The task: find one of 14 copper vacancies whose defect formation energy is 0.28 eV, within 0.04 eV. We calculate candidates one by one with r2SCAN in VASP.

The table below shows the maximum shift of a host atom for each candidate, taken from earlier calculations.

| candidate | crystal structure | defect | max. shift of a host atom (Å) |
|---|---|---|---|
| ScCu2IN2 | P-6m2 | Cu vacancy, cell of 23 atoms | 0.160 |
| TiNbAl5Cu | P4/mmm | Cu vacancy, cell of 31 atoms | 0.060 |
| AlCu3 | Pmmm | Cu vacancy (next to 4 Al and 8 Cu), cell of 31 atoms | 0.066 |
| Cu5Pt | Cmmm | Cu vacancy (site 2 of 3), cell of 35 atoms | 0.048 |
| InCuSe2 | P-4m2 | Cu vacancy, cell of 31 atoms | 0.063 |
| Al6Cu3Pt | P3m1 | Cu vacancy (site 2 of 3), cell of 29 atoms | 0.110 |
| Al8Cu3Ru | C222 | Cu vacancy (site 3 of 3), cell of 35 atoms | 0.065 |
| Cu3N | ReO3 type | Cu vacancy, cell of 31 atoms | 0.066 |
| CuAgS | Cmcm | Cu vacancy, cell of 23 atoms | 0.292 |
| TaCu3Se4 | P-43m | Cu vacancy, cell of 31 atoms | 0.049 |
| GaCuTe2 | I-42d | Cu vacancy, cell of 31 atoms | 0.113 |
| Cu3TeS3Cl | R3m | Cu vacancy, cell of 31 atoms | 0.122 |
| AlCoCu | P3m1 | Cu vacancy, cell of 26 atoms | 0.031 |
| Cu3Pt | Cu3Au type | Cu vacancy, cell of 31 atoms | 0.034 |

Among copper vacancies, a larger maximum shift of a host atom mostly goes with a lower defect formation energy, as earlier results show. This guides our next pick. We start with the Cu vacancy in Cu3N. The result is 0.60 eV. We need a lower value, so we move to a larger maximum shift of a host atom. The Cu vacancy in Cu3TeS3Cl has 0.122 Å and gives 0.66 eV. The Cu vacancy in Cu3TeS3Cl breaks the rule of thumb. Its result moves away from the target. The maximum shift of a host atom alone does not decide. We continue. We need a lower value, so we move to a larger maximum shift of a host atom. The Cu vacancy in ScCu2IN2 has 0.160 Å and gives 1.09 eV. Here the guide does not hold. The Cu vacancy in ScCu2IN2 moves away from the target, so the maximum shift of a host atom is not the whole story. We go on. We need a lower value, so we move to a larger maximum shift of a host atom. The Cu vacancy in CuAgS has 0.292 Å and gives 0.29 eV. This crystal meets the target. No further calculation is needed.